## Screening of crystals of space group P-3m1 that contain oxygen by minimum direct gap

A crystal with a minimum direct gap of 1.317 eV (tolerance 0.200 eV) is sought among 9 crystals of space group P-3m1 that contain oxygen. Each candidate is calculated in turn, using TPSS in VASP. Relaxation of the structures had been done with PBEsol in advance. Candidates and their mean atomic masses, known in advance:

| candidate | mean atomic mass (u) |
|---|---|
| Mg2ZnO3 | 27 |
| ScAl2InO6 | 31 |
| BaLi2MgP2O8 | 26 |
| Ce2HfO6 | 62 |
| K2BaMgP2O8 | 31 |
| BaMgAg2P2O8 | 41 |
| W2MoO9 | 51 |
| Ce2TiO6 | 47 |
| Mg2SiO4 | 20 |

In earlier results for crystals of space group P-3m1 that contain oxygen, the minimum direct gap is mostly smaller where the mean atomic mass is higher. This was taken as a guide for the search among crystals of space group P-3m1 that contain oxygen.

Starting with Mg2ZnO3, a minimum direct gap of 3.259 eV is obtained. Above target, hence a candidate with a higher mean atomic mass: BaMgAg2P2O8 (mean atomic mass 41 u) gives 3.174 eV. This is too high, so a crystal with a higher mean atomic mass is taken next: W2MoO9, with 51 u. It gives 0.598 eV. A straight line through the last two results puts the target at a mean atomic mass of about 48 u. Of those left, Ce2TiO6 comes nearest (47 u) and gives 1.207 eV. This result meets the target of 1.317 eV, so the crystal sought has been found, after four runs.